### Picking one of the crystals that contain yttrium by its density of states near the Fermi level

The goal is a density of states near the Fermi level of 0.271 states/eV per atom, within 0.030 states/eV per atom. The candidates are 12 crystals that contain yttrium. We compute them one by one using PBEsol in SIESTA 5.4.2.

Here is the mean nearest-neighbour distance of each candidate. We know these from earlier calculations.

```
candidate	structure	mean nearest-neighbour distance (Å)
YNbCS	R3m	2.370
Y2Ni3SbCl	R3m	2.465
YAg	Cmcm	2.981
YTaN2	P6_3/mmc	2.256
Y2Ni3AsCl	R3m	2.449
YAu2P2	I4/mmm	2.591
Y2Ni3PCl	R3m	2.372
Y2C	R-3m	2.456
YInPd2	Heusler	2.903
Y3Mg2In	P-3m1	3.187
YPt	Pnma	2.857
NaYBi	I4/mmm	3.214
```

Among crystals that contain yttrium, earlier results link the two properties. A larger mean nearest-neighbour distance mostly comes with a higher density of states near the Fermi level. That guides the next choice.

The first candidate is Y3Mg2In. Its density of states near the Fermi level comes out at 0.963 states/eV per atom.

That is too high. So we want a crystal whose mean nearest-neighbour distance is smaller. We take YNbCS, with a mean nearest-neighbour distance of 2.370 Å. It gives 0.277 states/eV per atom.

This is close enough to 0.271 states/eV per atom. So this crystal is the one we wanted.